This entry records a search over strain along [001] under uniaxial stress for Ga3InSb4 (Pm). The target is a mean nearest-neighbour distance of 2.666 Å, within 0.001 Å, and each run is a PET-MAD-S 1.6 calculation in UPET. The available runs cover -4.5, -3, -1.5 and 0 % and nothing in between.

The first run, at 0 %, gives 2.675 Å. With the value too high, I used what is known from physics: stretching a crystal usually moves its atoms apart. That pointed me to -1.5 %, and the run gave 2.666 Å. That is close enough, so no further runs were needed.